**A crystal with a chosen effective hole mass among crystals of space group P3m1**

The goal here is to find, among 11 crystals of space group P3m1, one with an effective hole mass of 0.279 mₑ, within 0.050 mₑ. Candidates were calculated one after another with r2SCAN in VASP 6.6.1. The crystal structures were relaxed beforehand with PBE, a different method from the one used for the values here. Below, each candidate is listed with its band gap as found in earlier calculations.

```
candidate	band gap (eV)
Na3Li3Bi2	0.617
Al3In2BN6	0.483
Na3Li3As2	1.231
Na3Li3P2	1.655
B2PN	0.642
Al3InN4	1.729
YGaO3	1.596
YGa2N3	1.774
Na3Li3Sb2	1.327
YAlGa4N6	2.147
ZnCdSe2	1.151
```

The choice is guided by earlier results for crystals of space group P3m1. In these, crystals with a larger band gap mostly also have a larger effective hole mass.

A first calculation for Na3Li3Bi2 yields an effective hole mass of 0.215 mₑ.

Since the value is too low, the next candidate should have a larger band gap. That is B2PN, at 0.642 eV, and it yields 0.310 mₑ.

This crystal is the one we were looking for, so the search stops here.